Among 12 crystals of space group I-42d that contain phosphorus, we look for a formation energy of -0.158 eV/atom, give or take 0.030 eV/atom. The candidates are calculated one after another using r2SCAN in the unnamed code. Earlier work has given us the volume per atom for all candidates, shown in the following table.

```
candidate  volume per atom (Å³)
CdPbP2                     27.1
CdGeP2                     22.5
CdSnP2                     25.5
ZnGeP2                     19.9
NaPN2                      10.7
MgGeP2                     22.1
CaSiP2                     21.6
SiPbP2                     22.7
MgSiP2                     20.9
RbPH2O4                    13.0
In2AsP                     27.1
ZnPbP2                     23.9
```

We let earlier results for crystals of space group I-42d that contain phosphorus guide the choice. In those, the ones with a larger volume per atom mostly have a higher formation energy.

Our first calculation is for MgGeP2, and it gives a formation energy of -0.402 eV/atom. The value falls short, so we look for a larger volume per atom. ZnPbP2 has 23.9 Å³ and gives -0.088 eV/atom. A linear estimate from the last two results points to a volume per atom near 23.5 Å³. Among those left, SiPbP2 is closest with 22.7 Å³, and its result is -0.069 eV/atom. Against expectation, SiPbP2 ends up further from the target. The volume per atom is only part of the picture, and the search continues. With the result above the target, the next choice is CdGeP2, which has a smaller volume per atom of 22.5 Å³. Its result is -0.171 eV/atom. This crystal is the one we were looking for, and the search stops here.